# Which of the crystals that contain magnesium has the wanted band gap

Which of 14 crystals that contain magnesium has a band gap of 1.02 eV, within 0.10 eV? The band gap is calculated for one candidate at a time, with HSE06 in VASP 6.6.1. Before these calculations, the geometries were relaxed with r2SCAN.

Already available for all candidates: the mean atomic mass.

| candidate | mean atomic mass (u) |
|---|---|
| Mg2ZnCdSeS3 (Cm) | 50.19 |
| BaMg2P2 (P-3m1) | 49.58 |
| Na2Mg2SbP (P4mm) | 41.22 |
| MgZn2CdO4 (R3m) | 41.43 |
| MgZn3Se2S2 (P3m1) | 55.31 |
| Ca2MgWO6 (Fm-3m) | 38.43 |
| MgH2 (rutile) | 8.77 |
| Mg2Ge2As3P (C2) | 56.20 |
| MgHF (P4/nmm) | 14.77 |
| Ca3MgO4 (Cmmm) | 26.07 |
| BaMg2As2 (P-3m1) | 67.16 |
| CaMg2Bi2 (P-3m1) | 101.33 |
| BaMg2Sb2 (P-3m1) | 85.89 |
| MgHg3SeS3 (Pm) | 100.15 |

Earlier results for crystals that contain magnesium show a trend. Those with a higher mean atomic mass mostly have a smaller band gap. This guides the choice of the next candidate.

First: Mg2Ge2As3P. Result: 1.79 eV. The result is above the target. BaMg2As2 has a higher mean atomic mass (67.16 u) and is tried next. It gives 1.69 eV. The value is too high, so the search moves to a higher mean atomic mass. BaMg2Sb2 has 85.89 u, and its result is 1.37 eV. That is too high. Next comes a crystal with a higher mean atomic mass: MgHg3SeS3, at 100.15 u. It gives 1.10 eV. This is the crystal that was looked for. The search ends here.